For BaMnSbF (P4/nmm), the pressure giving a maximum atomic spin moment of 4.229 μB within 0.005 μB is sought through HSEsol calculations in VASP 6.6.1. Crystal structures were relaxed beforehand with r2SCAN. The accessible settings are limited to 0, 2, 4 and 8 GPa.

The first run, at 0 GPa, gives 4.327 μB. An initial calculation at the limit of the range gave a value above the target. Only settings in one direction are therefore left, and 4 GPa follows with 4.273 μB. From a straight line through the two latest results, the target lies near 7.3 GPa. We use 8 GPa, the closest setting, and obtain 4.227 μB. Since this matches the target of 4.229 μB within the tolerance, no further runs are needed.

In order of execution, the calculations discussed above are as follows.

<table>
<tr><th>pressure (GPa)</th><th>max. spin moment of an atom (μB)</th></tr>
<tr><td>0</td><td>4.327</td></tr>
<tr><td>4</td><td>4.273</td></tr>
<tr><td>8</td><td>4.227</td></tr>
</table>